The search determines the biaxial strain in the (11-20) plane at which the strain normal to the plane of Mg3Sb2 (P-3m1) reaches 0.45 % to within 0.08 %, using MS2 calculations in VASP. The runs are restricted to -1, -0.5, +0.5 and +1 %.

The first run, at -1 %, gives 0.86 %. The value so far is too high. Since a crystal that is stretched in a plane usually gets thinner across it, the next run uses +0.5 %, which gives -0.41 %.

A straight line through the last two runs reaches the target at about -0.52 %, and the nearest available setting, -0.5 %, gives 0.42 %. As this lies within the tolerance, no further runs are needed. The search took three runs.

The runs described above are listed below in the order performed.

<table>
<tr><th>strain (%)</th><th>normal strain (%)</th></tr>
<tr><td>-1</td><td>0.86</td></tr>
<tr><td>0.5</td><td>-0.41</td></tr>
<tr><td>-0.5</td><td>0.42</td></tr>
</table>